This report tracks a search among 14 films with (010) faces for an electron affinity of 4.787 eV within 0.100 eV, using PBEsol in CP2K 2026.2, one candidate per run.

The mean nearest-neighbour distance of each candidate is known from earlier calculations:

| candidate | crystal structure | film | mean nearest-neighbour distance (Å) |
|---|---|---|---|
| GeSnN2(010) | Ima2 | 3.8 Å | 1.90 |
| BaSrSn2S4(010) | – | 12 Å, Sr at the surface | 2.71 |
| In3Sb2P(010) | Imm2 | 20.1 Å | 2.66 |
| HfSnO4(010) | P2_1/m | 5.2 Å | 2.03 |
| ZnSiN2(010) | Pna2_1 | 9.4 Å | 1.78 |
| Sr2PdO3(010) | Immm | 4.0 Å | 2.14 |
| V2CdO6(010) | C2/m | 3.6 Å | 1.75 |
| ZnCdO2(010) | Pmc2_1 | 6.0 Å | 1.97 |
| HfSiO4(010) | Cmmm | 13.0 Å | 1.85 |
| Hf3TiO8(010) | Immm | 10.0 Å | 1.95 |
| BaSn2PbS4(010) | – | 12 Å, Pb at the surface | 2.69 |
| GeSnO4(010) | Cmmm | 13.3 Å | 1.96 |
| BaCaSn2S4(010) | – | 12 Å, Ca at the surface | 2.69 |
| AlIn2As2P(010) | Imm2 | 18.7 Å | 2.50 |

The choice is guided by earlier results for films with (010) faces: there, a larger mean nearest-neighbour distance mostly means a smaller electron affinity.

The first candidate is BaSrSn2S4(010), with an electron affinity of 2.494 eV. Since the value is too low, we pick HfSnO4(010), whose mean nearest-neighbour distance is smaller at 2.03 Å. The result is 4.854 eV. This crystal is therefore the one looked for. Search complete after two runs.